# A crystal with a chosen density among crystals of three elements

Candidates from a set of 12 crystals of three elements are calculated one at a time with r2SCAN in VASP 6.6.1, until one shows a density of 5.5 g/cm³ within 0.1 g/cm³.

The following table gives the mean atomic mass of each candidate, available before the search.

| candidate | structure | mean atomic mass (u) |
|---|---|---|
| Na2IF | R-3m | 47.97 |
| AlInAs2 | P-4m2 | 72.91 |
| YAl3N4 | Imm2 | 28.23 |
| NaGeSe | P4/nmm | 58.20 |
| Ga5CuSe8 | P-42m | 74.57 |
| HfPbO3 | cubic perovskite | 86.74 |
| Na2IBr | R-3m | 63.20 |
| MgBe2Te3 | P3m1 | 70.85 |
| ZnCdSe2 | P-4m2 | 83.93 |
| CrPTe3 | cubic perovskite | 93.15 |
| CsTlF4 | Pbcm | 68.88 |
| Ga3BAs4 | Cm | 64.96 |

In earlier results for crystals of three elements, the density is mostly higher where the mean atomic mass is higher. This guides which candidate we examine next. Starting with AlInAs2, we find a density of 4.8 g/cm³. The value falls short of the target, and we choose ZnCdSe2, whose mean atomic mass is higher at 83.93 u. It gives 5.4 g/cm³. This crystal meets the requirement, and no further candidates need checking.